## Finding the biaxial strain in the (001) plane that gives GaInO3 (C2/m) a wanted in-plane stress

Here we search for the biaxial strain in the (001) plane that gives GaInO3 (C2/m) an in-plane stress of -7.8 GPa, within 0.8 GPa, using PBEsol in VASP. Only the settings -3, -1.5, +1.5 and +3 % are available for runs.

A first run at +1.5 % gives 4.0 GPa.

The current value is too high. Since more stretching needs more tensile stress, we choose -1.5 %, and the result is -4.2 GPa.

A straight line through the last two runs reaches the target at about -2.8 %. The nearest available setting is -3 %, which gives -8.0 GPa.

That is close enough to -7.8 GPa, so we stop.

The following table summarises each run in the order of calculation.

```
strain (%)  in-plane stress (GPa)
1.5                           4.0
-1.5                         -4.2
-3                           -8.0
```